Calculations with PBEsol, run in VASP 6.6.1, are used here to find which of 14 crystals that contain molybdenum has a Debye temperature of 636 K, within a tolerance of 20 K, testing one candidate at a time.

Here is the volume per atom for each candidate, as found in earlier calculations.

```
candidate,volume per atom (Å³)
TaMo (Cmmm),16.4
NbMo3 (Cmmm),15.8
HfMoN2 (P-3m1),10.7
NbMoN2 (Imm2),10.3
CrMoN2 (Pmm2),8.9
Ti3MoGe2 (P-3m1),15.0
Al5CuWMo (P4/mmm),14.4
Pt5Mo (P-62m),15.0
HfTiMo2 (P2/m),16.5
NbMoN2 (Pmm2),10.3
ZrMoSi (Pnma),16.5
WMoO6 (Amm2),14.0
VMo3 (Immm),14.7
AgPtMo2 (Pmm2),15.2
```

Earlier results for crystals that contain molybdenum show that those with a larger volume per atom mostly have a lower Debye temperature. This trend guides the choice among the candidates.

First in line is TaMo, with a result of 326 K. The last result lies below the target, which calls for a smaller volume per atom. The candidate NbMoN2 (Imm2), at 10.3 Å³, yields 756 K. This is too high, so the next candidate should have a larger volume per atom: HfMoN2, with 10.7 Å³. It gives 627 K. That result lies within the tolerance, which makes this crystal the one being sought. The search ends after three runs.